At which pressure does the minimum direct gap of NaF (rock salt) come to 8.83 eV, within 0.03 eV? Calculations with HSE06@PBE, run in GPAW 26.7.0, are used to answer this. The geometries used here come from an earlier relaxation with PBEsol. Only the settings 0, 1.5, 3, 4.5 and 6 GPa can be used for runs.

A first run at 0 GPa gives 8.51 eV. The result from the first run, made at one end of the settings, is too low. The search is thus confined to one side, and 3 GPa follows. The value obtained is 8.84 eV. The search is complete after two runs: at 3 GPa, the result is 8.84 eV. By interpolation, the exact target of 8.83 eV corresponds to about 2.91 GPa.